Setting the mean nearest-neighbour distance of Ni3PdSi2Ge2 (Pm) by adjustment of biaxial strain in the (001) plane

This memo describes a search for the biaxial strain in the (001) plane at which Ni3PdSi2Ge2 (Pm) has a mean nearest-neighbour distance of 2.3368 Å, with a tolerance of 0.0007 Å. The calculations use PET-MAD-S 1.6 in UPET 0.3.1. Only the following settings can be evaluated: -2, -1, 0, +1 and +2 %.

A first calculation at +1 % yields 2.3324 Å.

The value so far is too low. Since stretching a crystal usually moves its atoms apart, the next run uses +2 %, which gives 2.3363 Å.

The result agrees with the target of 2.3368 Å within the tolerance, so no further runs are needed.